### Choice of a crystal among crystals with the half-Heusler structure by minimum optical phonon frequency

Of 13 crystals with the half-Heusler structure, one is sought whose minimum optical phonon frequency comes to 134.42 cm⁻¹, within 7.00 cm⁻¹. Each candidate is calculated in turn with PBEsol in GPAW 26.7.0.

The bulk modulus of each candidate is known from earlier calculations and is listed below.

```
candidate,bulk modulus (GPa)
AuSiAs,109
SrMgGe,39
TiCoP,202
HfNiSi,168
TaNiSi,202
AlCuRu,160
AlCuIr,172
ZnCuAs,92
YPdBi,90
LuNiBi,96
LiHgAs,53
NbCoPb,161
LiAlGe,60
```

The search is guided by a trend seen in earlier results for crystals with the half-Heusler structure: where the bulk modulus is higher, the minimum optical phonon frequency is mostly higher as well.

Starting with AlCuRu, the result is 222.05 cm⁻¹. This is too high, so the next candidate has a lower bulk modulus: ZnCuAs, at 92 GPa. It gives 106.80 cm⁻¹. A linear estimate from the last two results points to a bulk modulus of about 108 GPa. The closest remaining candidate is AuSiAs, at 109 GPa, which gives 143.35 cm⁻¹. By a linear estimate, the target lies at a bulk modulus of about 105 GPa. The next candidate is LuNiBi, nearest at 96 GPa, with a result of 134.28 cm⁻¹. This is the crystal that was looked for, and the search stops here.